In search of the right number of layers: the electron affinity of InSe (C2/m)

My question here is simple: what number of layers brings the electron affinity of InSe (C2/m) to 3.76 eV, give or take 0.03 eV? To find out, I ran HSE06@PBE calculations in GPAW. The atomic positions and cells had been relaxed with PBE+D3(BJ) before I ran these calculations. Only the following settings could be computed: 1, 2, 3 and 4 layers.

I began with 4 layers, which gives 3.95 eV. At the edge of the available range, the first setting gives a value above the target. The search is thus restricted to one side. Setting 3 layers is tried next and yields 3.89 eV.

Still not there, although the trend is right. A step further, to 1 layer, gives 3.44 eV. The target falls somewhere between 1 layer and 3 layers. At 2 layers, between the two, I get 3.74 eV. Since this is within the tolerance, there was no need for another run.

The table below lists every run I have just described, in the order in which I carried them out.

<table>
<tr><th>layers</th><th>electron affinity (eV)</th></tr>
<tr><td>4</td><td>3.95</td></tr>
<tr><td>3</td><td>3.89</td></tr>
<tr><td>1</td><td>3.44</td></tr>
<tr><td>2</td><td>3.74</td></tr>
</table>